**Dependence of the band gap of AlGa2N3 (P3m1) on the biaxial strain in the (10-10) plane**

This section determines the biaxial strain in the (10-10) plane that brings the band gap of AlGa2N3 (P3m1) to 2.375 eV, to within 0.020 eV, using PBEsol as implemented in VASP. Calculations are available only at the settings -1.6, -0.8, 0, +0.8 and +1.6 %.

Starting at +1.6 %, the calculation produces 2.070 eV. The result of the first run, made at an end of the range, is too low. Only settings on one side are left, and +0.8 % comes next, giving 2.206 eV. A straight line fitted to the previous two runs crosses the target at about -0.19 %. The next calculation uses the closest available setting, 0 %, and yields 2.341 eV. The last run came closer but fell short, so the setting is moved further, to -0.8 %. This gives 2.389 eV. This is close enough to the target of 2.375 eV, and the search stops. Interpolation between the runs suggests that 2.375 eV is reached precisely at about -0.567 %.

All of the runs described so far are collected in the following table in the order in which they were made.

| strain (%) | band gap (eV) |
|---|---|
| 1.6 | 2.070 |
| 0.8 | 2.206 |
| 0 | 2.341 |
| -0.8 | 2.389 |